What pressure gives SrTi2PbO6 (I-42m) a mean nearest-neighbour distance of 2.0970 Å, within 0.0030 Å? MACE-MPA-0 calculations in MACE provide the answer. The choice is limited to 0, 4, 8, 12 and 16 GPa, since runs are possible only there.

Starting at 12 GPa, the value is 2.0817 Å. So far the result is too low, and pressure usually brings the atoms closer together. The search therefore continues with 4 GPa, giving 2.1108 Å. By a straight line through the last two points the target lies at about 7.8 GPa. The run at 8 GPa, nearest to it, gives 2.0956 Å. The search therefore ends, since the result is within the tolerance.